You want to know what strain along [100] under uniaxial stress brings the volume per atom of Ta3S4 (C2/m) to 17.35 Å³, give or take 0.02 Å³. I find out with PBE in the unnamed code. I can run the calculations at -2, -1, 0, +1 and +2 % and at no other settings.

I start at 0 % and get 17.51 Å³. At this point the result is too high, and stretching a crystal usually gives it more volume. That points to -1 %, and the run there gives 17.44 Å³.

Drawing a straight line through the last two results, I expect the target near -2.3 %. I run the nearest available setting, -2 %, and get 17.36 Å³. That is within the tolerance, and the search stops here.